# Tuning the volume per atom of MoSe2 (P6_3/mmc) by biaxial strain in the (0001) plane

To find the biaxial strain in the (0001) plane at which MoSe2 (P6_3/mmc) had a volume per atom of 20.16 Å³, within 0.06 Å³, a series of PBE+D3(BJ) calculations was run in VASP. Runs were possible at 0, +1.2, +2.4 and +3.6 % and at no intermediate or further settings.

The search began at 0 %, which gave 19.74 Å³.
The value so far was too low. Since stretching a crystal usually gives it more volume, the next run used +1.2 %, which gave 20.12 Å³.
The search was therefore finished, having reached 20.16 Å³ within the tolerance.